Which of 11 point defects in crystals that contain sulfur has a maximum gap near the Fermi level of 0.960 eV, within 0.030 eV? To find out, we run PBE+D3 calculations in CP2K 2026.2, one candidate per run.

From earlier calculations we already know the distance to the site's neighbours of each candidate:

```
candidate    crystal structure                                                                defect  mean distance to neighbours (Å)
ZnS                zinc blende                                                               6.25% P                           2.2976
GaInS2                     R3m                                            Zn-doped, cell of 28 atoms                           2.4485
Sn2SeS3                   C2/m                                                              8.33% As                           2.7564
Sb2Te2S                     P1                                            Bi-doped, cell of 30 atoms                           2.8403
Ge2SeS3                      –                                     As-doped, sheet, cell of 36 atoms                           2.7039
Cu3AsS4                 Pmn2_1                                            Se-doped, cell of 32 atoms                           2.3983
CuBS2                    I-42d                                            Ge-doped, cell of 32 atoms                           2.3585
Bi2Sb2Se3S3                 Pm                                                               8.33% P                           2.6989
HgS                     P3_221                                            Tl-doped, cell of 24 atoms                           2.7717
Sb2S3                     R-3m  Cl-doped, −0.5% biaxial strain in the (0001) plane, cell of 35 atoms                           3.0304
K2SnAs2S6                  P-3                                                              5.56% Cl                           2.7678
```

Going by earlier results for point defects in crystals that contain sulfur, those whose distance to the site's neighbours is larger mostly have a maximum gap near the Fermi level that is smaller. That steers the next pick.

Starting with ZnS with 6.25% P, we get a maximum gap near the Fermi level of 1.970 eV.

The result exceeds the target, and the search turns to a larger distance to the site's neighbours. The choice is K2SnAs2S6 with 5.56% Cl, at 2.7678 Å, which yields 0.731 eV.

A straight line through the last two results puts the target at a distance to the site's neighbours of about 2.6809 Å. Of the candidates left, Bi2Sb2Se3S3 with 8.33% P is nearest, at 2.6989 Å, and gives 0.964 eV.

So this is the crystal we were looking for.